Which of the crystals of space group P4/mmm meets a target shear modulus?

Among 12 crystals of space group P4/mmm, we seek one with a shear modulus of 168 GPa to within 6 GPa, calculating the shear modulus with PBE in CP2K 2026.2 for one candidate at a time.

Earlier calculations provide the volume per atom for every candidate, as summarised in the following table.

| candidate | volume per atom (Å³) |
|---|---|
| NiW | 13.371 |
| CoRuSi2 | 11.762 |
| Li2BrCl | 19.255 |
| ZrTiN2 | 11.093 |
| LaPd2Sn | 22.283 |
| WSnO4 | 10.930 |
| InAlN2 | 11.146 |
| NaLaTi2O6 | 11.929 |
| CaAg2IN | 20.838 |
| FeSi2 | 12.543 |
| TaNbCN | 10.914 |
| Ba2ZrSnO6 | 15.168 |

Earlier results for crystals of space group P4/mmm indicate that those with a larger volume per atom mostly have a lower shear modulus, and this trend guides the choice of candidates.

For the first candidate, TaNbCN, the calculated shear modulus is 184 GPa.

The result is above the target, so NaLaTi2O6, with a larger volume per atom of 11.929 Å³, is calculated next and gives 96 GPa.

A linear estimate based on the two latest results gives a volume per atom of about 11.099 Å³. The closest remaining crystal, ZrTiN2 (11.093 Å³), yields 165 GPa.

The target is reproduced within the tolerance, and this crystal is accordingly selected.